At what pressure does the minimum direct gap of MgHgTe2 (I-42d) come to 1.434 eV, within 0.020 eV? To answer this, we ran calculations with r2SCAN in VASP at a sequence of settings. The set of settings we were able to run comprises 0, 1, 2 and 3 GPa and nothing else.

A first run at 0 GPa yielded 1.228 eV.

After the first run, made at an extreme of the range, came out too low, the direction of the search was fixed, and the following run at 2 GPa produced 1.401 eV.

Because the last step was too short, we took the next one further in the same direction, to 3 GPa, and obtained 1.478 eV.

With the neighbouring settings 2 GPa and 3 GPa bracketing the target of 1.434 eV but neither result within the tolerance, the search concluded without success. Of the two, 2 GPa came nearest, at 1.401 eV. Linear interpolation between them gives an estimate of about 2.4 GPa.

For reference, every run mentioned above is collected in the following table in the order it was carried out.

```
pressure (GPa)  minimum direct gap (eV)
0                                 1.228
2                                 1.401
3                                 1.478
```